## Ge2CO2 (single layer): minimum direct gap controlled by biaxial strain in its plane

This entry determines the biaxial strain in its plane at which the minimum direct gap of Ge2CO2 (single layer) reaches 3.94 eV, within 0.01 eV, using PBE0@PBE calculations in GPAW 26.7.0. The geometries used here come from an earlier relaxation with PBEsol. Of all possible settings, only -3, -1.5, 0, +1.5 and +3 % are covered by calculations.

The first run, at 0 %, gives 3.88 eV.

Since one run cannot show the direction, a second is made at -1.5 % after this low value. It returns 3.93 eV.

That result meets the target of 3.94 eV within the tolerance, so no further runs are needed.